The bulk modulus of 15 crystals that contain arsenic is calculated one by one with PET-OMat-S+D3(BJ) (UPET) until one reaches 62.22 GPa within 1.00 GPa. Formation energy for each candidate, from earlier calculations:

```
candidate       structure  formation energy (eV/atom)
AlIn4Sb3As2           R3m                     -0.0716
Al5AsP4               I-4                     -0.5433
Ga4InAsP4             I-4                     -0.3345
Al2AsP             Pmn2_1                     -0.4910
Al7InSb4As2P2          Cm                     -0.2115
In4SbAs2P            Amm2                     -0.1123
Ca6SbAsN2           Fm-3m                     -1.2143
In4Sb2AsP           P-42m                     -0.0728
AlIn3SbAsP2            Pm                     -0.1478
Ga4InSbAs4            R3m                     -0.1960
Al12BiSb2As3P6         P1                     -0.3287
AlGa4In2As7          Imm2                     -0.2576
Ca3Ag3As2P             P3                     -0.8118
Al2InAs2P           I-4m2                     -0.3562
Mg2AsBr               R3m                     -0.7578
```

Earlier results for crystals that contain arsenic show that a higher formation energy mostly goes with a lower bulk modulus. This guides the choice of candidates here.

Start with Al5AsP4: 84.92 GPa.

Above target, so higher formation energy next: AlIn4Sb3As2, formation energy -0.0716 eV/atom, gives 47.85 GPa.

Linear estimate puts the formation energy at about -0.2545 eV/atom, so AlGa4In2As7 (-0.2576 eV/atom) is next. It gives 62.89 GPa.

That meets the target of 62.22 GPa, so this crystal is the one looked for. Stopped after three runs.